# Tuning the longitudinal speed of sound of Mg2Si (antifluorite) by varying the share of Si replaced by Ge

A value of the share of Si replaced by Ge is looked for at which the longitudinal speed of sound of Mg2Si (antifluorite) lies within 0.1 km/s of 7.7 km/s. The calculations are done in VASP 6.6.1 with PBE. The choice of settings is limited, since a run can be set up only at 0, 25, 50, 75 and 100 %.

The search is started at 100 %, where 5.9 km/s is obtained. The search was started at an extreme setting, and the result came out too low. Only one direction is left open. With 75 %, the next run yields 6.3 km/s. The direction of the last step was correct, but a larger change is needed. The calculation is therefore repeated at 50 %, and 6.6 km/s is found. Since the last step was in the right direction but too short, the next run is made at 25 %, further along. It gives 7.0 km/s. The last step went in the right direction but not far enough. The next run is therefore made further on, at 0 %, and gives 7.7 km/s. This is within the tolerance, so the search is complete.

The table below summarises the runs described above, listed in the order in which they were performed.

| share replaced (%) | longitudinal speed of sound (km/s) |
|---|---|
| 100 | 5.9 |
| 75 | 6.3 |
| 50 | 6.6 |
| 25 | 7.0 |
| 0 | 7.7 |